## Maximum zone-centre phonon frequency without LO shift of TiS2 (single layer) as a function of biaxial strain in its plane

Calculations in SevenNet with SevenNet-l3i5 are used here. They should find the biaxial strain in its plane at which TiS2 (single layer) reaches a maximum zone-centre phonon frequency without LO shift of 369.5 cm⁻¹, within 1.0 cm⁻¹. For this search, the available settings are 0, +1, +2 and +3 %. Values in between cannot be calculated.

The first run, at 0 %, gives 384.3 cm⁻¹.

Because the first run sat at the end of the range and came out too high, only one side can be searched. +2 % is tried next. It yields 373.1 cm⁻¹.

The linear estimate from the last two runs is +2.6 %. Nearest to that is +3 %, which gives 366.3 cm⁻¹.

Between +2 % and +3 % lies the target, 369.5 cm⁻¹. These two settings are neighbours. Yet neither result is within the tolerance. The nearer one is +3 %, giving 366.3 cm⁻¹. Drawing a straight line between them, the target is reached at about +2.5 %.